Which of the 12 crystals that contain tellurium reaches a shear modulus of 33.59 GPa, within 0.70 GPa? The candidates are calculated in turn with PET-OMat-S+D3(BJ), using UPET. Earlier calculations give the volume per atom for each candidate, as shown below.

```
candidate	structure	volume per atom (Å³)
Bi5SbTe8Se	Cm	32.8
Sc2BiSbTe6	Pm	30.3
Mo3TeSe4S	Cm	20.2
Cd8Te7Se	Pmm2	33.9
MgCd4TeS4	I-4m2	26.3
Cd3Te2Se	P3m1	32.6
MgZnCd2Te4	P3m1	32.6
ScSb3Te2Se4	R3m	27.4
Zn6TeS5	P31m	20.8
Cu2HgGeTe4	I-42m	28.2
Sb4Te3S3	Cm	27.7
Zn4Te3Se	P-43m	26.8
```

For crystals that contain tellurium, earlier results indicate that a larger volume per atom mostly goes with a lower shear modulus, and the choice of candidates is guided by this.

Starting with ScSb3Te2Se4, the shear modulus is found to be 19.95 GPa. Since the value lies below the target, Mo3TeSe4S follows, with its smaller volume per atom of 20.2 Å³. It yields 33.71 GPa. Since this is within the tolerance, this crystal is the one that was looked for.